Here the task is to find the share of Sb replaced by Te that brings the lattice parameter c of MgTiNi2Sb2 (I-42d) to 12.0079 Å, with a tolerance of 0.0010 Å. The runs are done with PET-OMat-S in UPET 0.3.1. For this question I work with the settings 0, 6.25, 12.5 and 25 % only, because those are the ones at which a run can be done.

To start, I take 12.5 % and get 12.0192 Å.

That is too high, and a single run does not tell me which way to go, so I try 6.25 % next. This gives 12.0132 Å.

From a straight line through the two latest points I estimate about 0.7 %. So I run at 0 %, the nearest setting available, and find 12.0078 Å.

That meets the target 12.0079 Å within the tolerance, and I stop.